I looked for the pressure at which the lattice parameter c of BiSbO4 (P-4m2) reaches 5.596 Å, within 0.010 Å, by calculating it with r2SCAN in the unnamed code. Only 0, 5, 10 and 15 GPa can be used as settings.

A first run at 0 GPa results in 5.848 Å. At this point the result was too high. It is known that pressure usually shortens the lattice parameters, so the next run used 10 GPa and gave 5.658 Å.

A linear estimate from the last two points gives about 13.3 GPa, so I chose the nearest available setting, 15 GPa. This yields 5.596 Å. This falls within the tolerance, which ends the search after three runs.